The goal is a uniaxial stress of -3.8 GPa, within 0.6 GPa, for WSi2 (P6_222), and the setting we vary is the strain along [1-100] under uniaxial stress. All runs use r2SCAN in GPAW. Runs are only possible at the following settings: -1.6, -0.8, +0.8 and +1.6 %.

The first run, at -1.6 %, gives -7.0 GPa. Our current value is too low. Physics points the way here: more stretching needs more tensile stress. Following that, we moved to -0.8 % and obtained -3.4 GPa. This lies within the tolerance of the target, so the search ends here, after two runs.